Finding the strain along [0001] under uniaxial stress that gives Ge7Pb (P3m1) a target transverse strain

Using PBE in VASP 6.6.1, we seek the strain along [0001] under uniaxial stress for which the transverse strain of Ge7Pb (P3m1) comes to -0.17 %, allowing a tolerance of 0.04 %. Runs were possible at -2, -1, +1 and +2 % and at no other settings, which limits the question to these points.

A first calculation at +2 % gives -0.33 %. The value so far was too low. Because a crystal that is stretched in one direction usually shrinks across it, the next run used -1 %, which gave 0.19 %. A straight line through the last two runs reaches the target at about +1.1 %. The nearest available setting is +1 %, which gives -0.15 %. The result falls within the tolerance, which ends the search after three runs.